## Adjustment of biaxial strain in the (010) plane to a target density in ZrTi2PdSi4 (Pm)

We determine the biaxial strain in the (010) plane for which the density of ZrTi2PdSi4 (Pm) comes to 5.347 g/cm³, within 0.005 g/cm³, by a sequence of calculations with PET-OMat-S in UPET. At settings other than 0, +0.5, +1 and +1.5 %, no runs could be done.

Starting at +1.5 %, one obtains 5.280 g/cm³. It is known that stretching a crystal usually lowers its density. With the current value too low, the search therefore moves to +1 %, where the result is 5.308 g/cm³. A straight line fitted through the two latest points meets the target near +0.30 %. The closest setting available, +0.5 %, yields 5.337 g/cm³. The direction was correct, the step too small. Continuing to 0 % gives 5.360 g/cm³. Of the two neighbouring settings 0 % and +0.5 %, whose results bracket the target of 5.347 g/cm³, neither lies within the tolerance. The best available value is 5.337 g/cm³, obtained at +0.5 %. A linear interpolation places the target at about +0.28 %.